Which of 10 crystals of space group F-43m has a maximum atomic spin moment of 0.390 μB, within 0.080 μB? To find out, we calculate the maximum atomic spin moment for one candidate after another with PBE in GPAW 26.7.0. From previous calculations we already know the density of states near the Fermi level of each candidate. These values are listed here.

```
candidate	DOS within 0.2 eV of the Fermi level (states/eV per atom)
BaSrHfRuO6	0.3
K2ZrNiO4	0.7
TiNbCo4	1.5
SrCaCrBiSe6	0.8
NiCu2Pt	1.0
TiAlCo4	1.3
TaCo4W	1.6
CoNi2Sn	1.4
TiNbFe4	1.3
AlFeNiRu	0.8
```

Since earlier results for crystals of space group F-43m show that those with a higher density of states near the Fermi level mostly have a smaller maximum atomic spin moment, we let the density of states near the Fermi level guide which candidate comes next.

A first calculation for AlFeNiRu gives a maximum atomic spin moment of 2.898 μB. That is too high, so a crystal with a higher density of states near the Fermi level is next: TaCo4W, whose density of states near the Fermi level is 1.6 states/eV per atom. It gives 0.318 μB. This crystal meets the tolerance, and the search closes after two runs.